### Finding the pressure that gives MgZn2SnO4 (C2/m) a chosen lattice parameter a

Calculations with SevenNet-0, run in SevenNet, can tell us at which pressure the lattice parameter a of MgZn2SnO4 (C2/m) comes to 10.255 Å, within a tolerance of 0.020 Å. It helps to keep in mind that the calculations cover just 0, 4, 8 and 12 GPa, and nothing beyond these settings.

Starting at 12 GPa, the calculation returns 9.914 Å.

The value so far is too low. Since pressure usually shortens the lattice parameters, the next setting to try is 4 GPa, on the side this points to. It gives 10.102 Å.

Drawing a straight line through the two most recent results points to about -2.5 GPa. We take the closest setting, 0 GPa, and get 10.244 Å.

This result is within the tolerance, which brings the search to an end.